At which biaxial strain in the (11-20) plane does La2O3 (P-3m1) reach a mean nearest-neighbour distance of 2.3876 Å, within 0.0020 Å? I worked this out with PBEsol calculations in the unnamed plane-wave code. The setup allows runs at -4.5, -3, -1.5 and 0 %, but not at any other setting.

The first run, at 0 %, gave 2.4187 Å. With the current value too high, and given that stretching a crystal usually moves its atoms apart, the sensible next step was −1.5 %. It produced 2.4031 Å. Drawing a straight line through the last two results puts the target near −3.0 %, so I went to the closest setting, −3 %, and got 2.3874 Å. This lands close enough to the target of 2.3876 Å, and the search ended after three runs.

All of the runs above are collected here in the order I ran them.

```
strain (%)	mean nearest-neighbour distance (Å)
0	2.4187
-1.5	2.4031
-3	2.3874
```